The aim of this search is to find which of 12 crystals that contain sulfur has a minimum direct gap of 0.845 eV, within 0.100 eV. The minimum direct gap is calculated with PBE+D3(BJ) in Quantum ESPRESSO 7.5 for one candidate at a time. The geometries were taken from an earlier relaxation with PBE.

The known values of the mean atomic mass for the candidates are collected in the following table.

```
candidate           mean atomic mass (u)
Zn5Te2SeS2 (I-4m2)                 72.52
Zn4TeS3 (Cm)                       60.66
Zn2CdS3 (P3m1)                     56.56
Zn2SeS (P6_3mc)                    60.45
AlGaCu2S4 (I-4)                    44.00
NaS (P6_3/mmc)                     27.52
CsAgH4SO5 (Cm)                     29.74
ZnCdSeS (P3m1)                     72.21
ZnS (NiAs type)                    48.72
Mg2SO (P4/mmm)                     24.17
Cd5Te2SeS2 (I-4m2)                 96.03
Cd3HgSe2S2 (Pmm2)                  94.99
```

Earlier results suggest a useful rule for crystals that contain sulfur: where the mean atomic mass is higher, the minimum direct gap is mostly smaller. The search followed this rule in choosing candidates. The first candidate is Cd5Te2SeS2, and its minimum direct gap comes out as 0.383 eV. With the result too low, Cd3HgSe2S2 is chosen next for its lower mean atomic mass of 94.99 u. It gives 0.234 eV. The calculation for Cd3HgSe2S2 departs from the expected trend and moves away from the target. This indicates that other factors besides the mean atomic mass play a part. The search continues with the remaining candidates. With the result too low, Zn5Te2SeS2 is chosen next for its lower mean atomic mass of 72.52 u. It gives 0.912 eV. This crystal therefore meets the target of 0.845 eV, and no further candidates need to be examined.